Calculations with r2SCAN+D3(BJ)-ATM in the unnamed plane-wave code were used to find the pressure that brought the band gap of MgS (rock salt) to 3.69 eV, within 0.01 eV. We could run the calculations at 0, 2.5, 5 and 10 GPa, and at no other settings.

The first run, at 0 GPa, gave 3.49 eV.
The first run had used a setting at one end of the range, and its result was too low. Only settings on one side were left, so 5 GPa came next. It gave 3.60 eV.
The last two results, joined by a straight line, put the target near 9.1 GPa. The next run was at 10 GPa, the closest available, and gave 3.69 eV.
The search ended here, since the result was inside the tolerance. Total: three runs.